## Control of the ionisation energy of WS2 (P6_3/mmc) through the number of layers

At what number of layers does the ionisation energy of WS2 (P6_3/mmc) come to 5.376 eV, within 0.020 eV? Calculations with rev-vdW-DF2 in VASP provide the answer. Only a fixed set of settings could be run, namely 1, 2, 3 and 4 layers.

The starting point was 2 layers, where the value came out as 5.552 eV.

The result lay above the target, and with only one run the direction was unclear. A run at 4 layers gave 5.382 eV.

This falls within the tolerance, and the search was complete.